In this exercise, we search 11 crystals that contain titanium for one with a minimum direct gap of 4.159 eV, to within 0.090 eV. Each candidate is calculated separately with HSE03 in VASP. The crystal structures had been relaxed with PBEsol before these calculations.

Before starting, here is the mean atomic mass of every candidate:

```json
[
  {"candidate": "TiAg4S4 (I-42m)", "mean atomic mass (u)": 67.51},
  {"candidate": "TiNiGe (half-Heusler)", "mean atomic mass (u)": 59.73},
  {"candidate": "ZrTiO4 (P-3m1)", "mean atomic mass (u)": 33.85},
  {"candidate": "TiO2 (P4_2/mnm)", "mean atomic mass (u)": 26.62},
  {"candidate": "SrTi2PbO6 (P4/mmm)", "mean atomic mass (u)": 48.65},
  {"candidate": "TiO2 (P3_221)", "mean atomic mass (u)": 26.62},
  {"candidate": "PbTiO3 (P4mm)", "mean atomic mass (u)": 60.61},
  {"candidate": "BaTiO3 (P4mm)", "mean atomic mass (u)": 46.64},
  {"candidate": "Zr3TiO8 (Pmm2)", "mean atomic mass (u)": 37.46},
  {"candidate": "TiO2 (fluorite)", "mean atomic mass (u)": 26.62},
  {"candidate": "Sr2ZrTiO6 (P4mm)", "mean atomic mass (u)": 41.03}
]
```

Among crystals that contain titanium, earlier results show the minimum direct gap mostly falling as the mean atomic mass rises: a higher mean atomic mass usually means a smaller minimum direct gap. This guides the search. The first candidate is PbTiO3, and its minimum direct gap comes out as 3.279 eV. The value is too low, so we choose BaTiO3, which has a lower mean atomic mass of 46.64 u. The calculation gives 3.416 eV. The result is below the target. We therefore pick a crystal with a lower mean atomic mass, Zr3TiO8 (37.46 u), and get 4.151 eV. That is close enough to the target of 4.159 eV, so the search ends with this crystal after three runs.